# Finding a wanted band gap among crystals of space group C2/m

I used LDA in Quantum ESPRESSO 7.5 to find which of 10 crystals of space group C2/m reaches a band gap of 1.07 eV. The tolerance was 0.09 eV, and each run covered one candidate.

For all candidates, the mean atomic mass is known beforehand:

```
candidate   mean atomic mass (u)
MgHgPd2O4                  62.72
TaNbV2O8                   41.98
Li2TaSbN4                  46.58
Sb4Te3S3                   96.60
YScInN3                    48.45
ScAlInN3                   38.13
Sc3Ga2N5                   34.43
K2ICl                      60.14
NiRu                       79.88
Sc2Al2InN5                 32.87
```

Among crystals of space group C2/m, a higher mean atomic mass mostly goes with a smaller band gap. That is what earlier results show. It guided my choice here.

NiRu came first. Its band gap is 0.00 eV. This falls short. MgHgPd2O4 has a lower mean atomic mass, 62.72 u, so I tried it next. It gives 0.00 eV. That is too low. So the next candidate has a lower mean atomic mass: Li2TaSbN4, at 46.58 u. It gives 0.61 eV. A straight line through the last two points suggests a mean atomic mass of about 34.41 u. So I took Sc3Ga2N5, at 34.43 u, the closest remaining match. That gives 1.02 eV. So this is the crystal that meets 1.07 eV.